Finding the biaxial strain in the (010) plane at which WMo3Te4Se4 (Imm2) reaches a given mean nearest-neighbour distance

For WMo3Te4Se4 (Imm2), a mean nearest-neighbour distance of 2.6486 Å is wanted, with a tolerance of 0.0010 Å. The biaxial strain in the (010) plane is changed from run to run, and the mean nearest-neighbour distance is calculated each time with rVV10 in the unnamed plane-wave code. It should be kept in mind that runs are possible at 0, +0.75, +1.5 and +2.25 % and at no other settings.

To begin with, a calculation is made at 0 %. It gives 2.6351 Å. A value that is too low has been obtained. As stretching a crystal usually moves its atoms apart, the next run is made at +1.5 %. This run yields 2.6454 Å.

The next setting is found with a straight line through the last two runs, which meets the target at about +1.97 %. At +2.25 %, the nearest setting available, a value of 2.6509 Å is obtained. The search ends here without success. Between +1.5 % and +2.25 % there is no further setting, and the target of 2.6486 Å is passed somewhere between their results, yet both lie outside the tolerance. +2.25 % gives the nearest value, 2.6509 Å. Interpolating linearly, about +1.94 % would be needed.

The runs are collected in the following table in the order in which they were carried out.

```json
[
  {"strain (%)": 0, "mean nearest-neighbour distance (Å)": 2.6351},
  {"strain (%)": 1.5, "mean nearest-neighbour distance (Å)": 2.6454},
  {"strain (%)": 2.25, "mean nearest-neighbour distance (Å)": 2.6509}
]
```